## Minimum direct gap of crystals that contain oxygen: selection of a candidate

The aim is to find which of 12 crystals that contain oxygen has a minimum direct gap of 2.38 eV, within 0.20 eV. The minimum direct gap is calculated for one candidate at a time with LDA in ABINIT.

From earlier calculations, the mean nearest-neighbour distance of each candidate is known. The values are given in the following table.

```
candidate                  mean nearest-neighbour distance (Å)
TiSi2O6 (C222)                                           1.625
ZrGeO3 (cubic perovskite)                                2.197
Li2SeO3 (Cc)                                             1.780
BaSrHfTiO6 (Pmm2)                                        2.090
HfPbSO2 (P4/mmm)                                         2.291
SiO2 (P3_221)                                            1.603
Mg3ZnO4 (P3m1)                                           1.950
SiO2 (rutile)                                            1.750
BaO (zinc blende)                                        2.521
CaSnO3 (cubic perovskite)                                2.156
Ba2ZrTiO6 (Fm-3m)                                        2.151
SrZr2PbO6 (Fm-3m)                                        2.221
```

For crystals that contain oxygen, earlier results indicate that the minimum direct gap is mostly smaller when the mean nearest-neighbour distance is larger. This rule guided the next choice.

BaSrHfTiO6 is calculated first. Its minimum direct gap is 2.62 eV. The value exceeds the target. Next is Ba2ZrTiO6, whose mean nearest-neighbour distance is larger, at 2.151 Å. The result is 2.40 eV. The search ends here, as this crystal fits the target. In total, two runs were made.